Here is how I found the pressure at which Al (P6_3/mmc) has a volume per atom of 15.551 Å³, to within 0.060 Å³. All runs were done with optB88-vdW in CP2K 2026.2. Runs are possible only at 0, 1.5, 3 and 6 GPa, so that is the set of settings to choose from.

To begin with I tried 0 GPa, which gave 16.741 Å³. Since the value was too high and pressure lowers the volume per atom, the sensible next step was 3 GPa. It gave 16.075 Å³.

A straight line through the last two runs reaches the target at about 5.4 GPa, and the nearest setting available is 6 GPa, which gave 15.517 Å³. Since this lies within the tolerance, the search was complete after three runs.